For Ca2SeSO6 (Pmn2_1), we want to find the biaxial strain in the (001) plane at which the volume per atom comes to 14.743 Å³, within 0.020 Å³. We answer this with calculations using PBE in SIESTA. To answer this, we work with a short list of settings: 0, +1.2, +2.4 and +3.6 %. No other settings can be used for the runs.

The search starts at +3.6 %, where the result is 15.101 Å³. Let us use what we know from physics. The current value is too high, and stretching a crystal usually gives it more volume. That points us toward +2.4 %, and the calculation gives 14.991 Å³. The last two runs define a straight line, and that line reaches the target near -0.3 %. The closest setting on offer is 0 %. It gives 14.740 Å³. This is within the tolerance, so we stop. In total the search needed three runs.